Calculations with PBEsol in the unnamed plane-wave code determine the biaxial strain in the (100) plane at which the strain normal to the plane of AlCuSe2 (I-42d) comes to −1.15 %, within 0.20 %. The choice of setting is restricted to -2, -1, +1 and +2 %.

The search begins at −2 %, giving 2.47 %. With the value too high and given that a crystal that is stretched in a plane usually gets thinner across it, the next run uses +1 %. It gives −1.24 %. The result is within the tolerance, so the search stops here, after two runs.